The maximum zone-centre phonon frequency without LO shift of MgHgI4 (P-4m2) is to reach 302.93 cm⁻¹, within 0.90 cm⁻¹, by choice of the biaxial strain in the (001) plane. Runs use optB88-vdW in SIESTA 5.4.2. The settings open to calculation are -1.5, -0.75, 0 and +0.75 %, and no others.

First run at 0 %: 308.86 cm⁻¹. The result lies above the target, and a single run gives no direction. The run at +0.75 % gives 302.49 cm⁻¹.

This is within the tolerance. The search is complete after two runs. By interpolation, exactly 302.93 cm⁻¹ corresponds to about +0.698 %.